The task is to identify which of 10 crystals of space group P4/nmm that contain palladium has a mean nearest-neighbour distance of 2.598 Å within 0.009 Å. Candidates are calculated one after another with PBEsol, using VASP.

For all candidates, the mean atomic mass is available beforehand. The values are listed below.

```
candidate  mean atomic mass (u)
TaPdGe                   120.00
V2Pd                      69.43
PrPdSb2                  122.71
LaPd2Sb2                 119.05
VPdGe                     76.66
ZnNiAuPd                 106.87
NbPdGe                    90.65
PdPt                     150.75
MgPd2Sn2                  94.91
PdRuGe                    93.37
```

Among crystals of space group P4/nmm that contain palladium, earlier results indicate that the mean nearest-neighbour distance is mostly larger where the mean atomic mass is higher. This trend was used in selecting candidates.

1. For PdRuGe, the first candidate, the mean nearest-neighbour distance is calculated to be 2.455 Å.
2. As the value falls short of the target, a candidate with a higher mean atomic mass is chosen, namely LaPd2Sb2 (119.05 u), which yields 2.779 Å.
3. From a linear estimate, a mean atomic mass of about 104.70 u is expected to give the target. The calculation is therefore performed for ZnNiAuPd (106.87 u), the closest remaining candidate, giving 2.596 Å.

As this value lies within the tolerance of the target, the search among the crystals was concluded with this candidate.